## Search for a specified Fermi velocity among crystals with the hcp structure

This memo describes a search among 9 crystals with the hcp structure for one with a Fermi velocity of 3.74 ×10⁵ m/s, within 0.40 ×10⁵ m/s. Candidates are calculated one by one with revTPSS in VASP 6.6.1.

The following table summarises the volume per atom of the candidates, taken from earlier calculations.

```
candidate	volume per atom (Å³)
Mo	15.828
Tc	14.104
Re	14.521
Nb	18.452
Al	16.178
Co	10.398
Os	13.858
V	13.443
Cd	20.970
```

For crystals with the hcp structure, earlier results indicate that the Fermi velocity is mostly higher where the volume per atom is larger. This trend is used to select the next candidate.

1. The initial candidate is Re, which gives 5.80 ×10⁵ m/s.
2. The result lies above the target, so Os is taken next because of its smaller volume per atom of 13.858 Å³. It gives 7.99 ×10⁵ m/s.
3. Contrary to the rule of thumb, the result for Os is further from the target than before. This shows that the volume per atom is not all that matters, and the search goes on. With the result too high, a candidate with a smaller volume per atom is selected, namely Co at 10.398 Å³. It yields 3.83 ×10⁵ m/s.

The crystal sought has thus been found after three runs.